**Selecting one of the crystals that contain germanium by its band gap**

Out of 9 crystals that contain germanium, I want one whose band gap comes to 2.370 eV within 0.090 eV. The calculations use RPBE in SIESTA 5.4.2, and I do them for one candidate at a time. The geometries come from an earlier relaxation with PBE. For each candidate I already have the mean atomic mass:

| candidate | structure | mean atomic mass (u) |
|---|---|---|
| ZrSi4GeN8 | I-4 | 28 |
| Si3Ge | Cm | 39 |
| Mg2GeSnO6 | R3 | 34 |
| BaSrGe2S6 | P-6m2 | 56 |
| Co2PdPtGe4 | Pm | 89 |
| Si3Ge2 | Cm | 46 |
| Zr2HfGeS8 | Pmm2 | 58 |
| Ge3N4 | Fd-3m | 39 |
| Si2GeC | P3m1 | 35 |

Earlier results for crystals that contain germanium show that those with a higher mean atomic mass mostly have a smaller band gap. This relation guides the choice among the candidates.

First run: Zr2HfGeS8, giving 0.304 eV. That is too low, so the next candidate should have a lower mean atomic mass. I chose ZrSi4GeN8, whose mean atomic mass is 28 u. It gives 2.332 eV. That is within tolerance of the target, so this is the crystal the search was for.